Choosing the biaxial strain in the (0001) plane for a target density in MnNiP (P-62m)

Our goal here: a density of 6.911 g/cm³ for MnNiP (P-62m), within 0.010 g/cm³, by choosing the right biaxial strain in the (0001) plane. All runs are done with PBE in the unnamed plane-wave code. The settings we are able to run are -1.6, -0.8, 0, +0.8 and +1.6 %, and no others.

Starting at 0 %, we obtain 7.007 g/cm³.

It helps to remember that stretching a crystal usually lowers its density. Our value is too high, so +0.8 % is the next setting on the right side, and it gives 6.955 g/cm³.

Fitting a straight line to the last two points gives about +1.48 %. The closest setting we can use is +1.6 %, with a result of 6.908 g/cm³.

This is within the tolerance of the target, so the search stops here.